The question is which pressure gives CdSnPbSe3 (I4mm) a mean nearest-neighbour distance of 2.7496 Å, allowing 0.0020 Å. It is settled by PET-MAD-S 1.6 calculations in UPET. Of all possible settings, only 0, 2, 4 and 8 GPa are covered by calculations.

At 0 GPa, the starting point, the result is 2.7922 Å.

It is known that pressure usually brings the atoms closer together. With the current value too high, the next run uses 4 GPa and yields 2.7755 Å.

On a straight line through the previous two results the target falls at about 10.2 GPa. Running at 8 GPa, the nearest setting, gives 2.7508 Å.

With that, the result lies within the tolerance, and the search stops after three runs.